At which biaxial strain in the (0001) plane does the in-plane stress of LuRu3B2 (P6/mmm) reach -7.3 GPa, within 1.0 GPa? We answer this with calculations using r2SCAN in VASP 6.6.1. The calculations can be done only at -3, -1.5, +1.5 and +3 %.

We begin with -3 %. This gives -16.4 GPa. Our value is too low. It is known that more stretching needs more tensile stress. This points to +1.5 % as the next setting. With +1.5 %, the value is 6.7 GPa. A linear estimate from the last two runs points to about -1.2 %. We take the nearest setting, -1.5 %. The result is -7.8 GPa. This value is close enough to the target. No further runs are needed.